# Strain along [001] under uniaxial stress as a control on the minimum direct gap of LiC (Immm)

The aim is to find the strain along [001] under uniaxial stress at which LiC (Immm) attains a minimum direct gap of 3.506 eV, to within 0.007 eV. Calculations with PBE in VASP provide the answer. Only the settings -1.5, 0, +1.5 and +3 % enter the calculations, so the answer must come from among them.

At -1.5 %, the first calculation yields 3.608 eV.

With the first run at the edge of the range and its value too high, every remaining candidate lies on one side. The search turns to +1.5 % and obtains 3.509 eV. This is within the tolerance of the target value, so the search ends.